**A target density of states near the Fermi level among crystals of space group P4/mmm**

Here's a search through 10 crystals of space group P4/mmm for a density of states near the Fermi level of 0.533 states/eV per atom (tolerance 0.030 states/eV per atom). Each density of states near the Fermi level is a PBE calculation in GPAW 26.7.0, done one candidate at a time. For the geometries, I used structures that had already been relaxed with r2SCAN, a different method.

Here are the candidates with their known mean atomic mass:

| candidate | mean atomic mass (u) |
|---|---|
| Hg4Te2SeS | 146 |
| Sr2TaBiO6 | 66 |
| ScAl2GaP4 | 37 |
| HgCdSe2 | 118 |
| K2ZrWO6 | 45 |
| TlPd5As | 116 |
| TaAlRu2 | 103 |
| PtRhW6 | 175 |
| TiNb2Ru3 | 89 |
| HfTiCN | 63 |

Among crystals of space group P4/mmm, the earlier data show mean atomic mass and density of states near the Fermi level mostly rising together: a higher mean atomic mass usually means a higher density of states near the Fermi level. The choice of candidates follows that.

The first candidate is Sr2TaBiO6, and its density of states near the Fermi level comes out at 0.101 states/eV per atom. The value falls short, so the search moves to a higher mean atomic mass. HgCdSe2, with 118 u, comes out at 0.341 states/eV per atom. The linear estimate from the last two results is a mean atomic mass of about 160 u. Hg4Te2SeS comes closest among those left, with 146 u, and gives 0.541 states/eV per atom. This crystal fits 0.533 states/eV per atom, which means the search is over after three runs.